### Screening crystals of space group P-4m2 for a target volume per atom

Which of 8 crystals of space group P-4m2 has a volume per atom of 11.71 Å³ within 0.60 Å³? The volume per atom is calculated with r2SCAN in VASP 6.6.1, one candidate at a time. The mean atomic mass of each candidate is already known:

```
candidate    mean atomic mass (u)
In3AgAs2Se2                    95
MgCu2Se2                       62
In3AgSb2Se2                   107
Nb2Co3Ru3                      83
Al3BP2N2                       23
HfTiS4                         59
Al2Ga3InN6                     38
In3AgP2Se2                     84
```

Previous results for crystals of space group P-4m2 link a higher mean atomic mass mostly to a larger volume per atom, and the choice is based on this.

1. The first candidate, MgCu2Se2, gives 19.59 Å³.
2. Since the result is too high, we turn to a lower mean atomic mass and take Al2Ga3InN6 (38 u). It gives 11.70 Å³.

The search therefore ends here, with this crystal as the one sought.